At which biaxial strain in the (0001) plane does the band gap of LiNbO2 (P6_3/mmc) come to 1.600 eV, within 0.005 eV? We answer this with PBE calculations in Elk. The workflow supports runs at -0.5, 0, +0.5 and +1 % and at no other settings.

The starting point is 0 %, with a result of 1.635 eV.
This is above the target, and one point is not enough to show which way to move. A second run at +0.5 % gives 1.602 eV.
That falls within the tolerance, which finishes the search after two runs.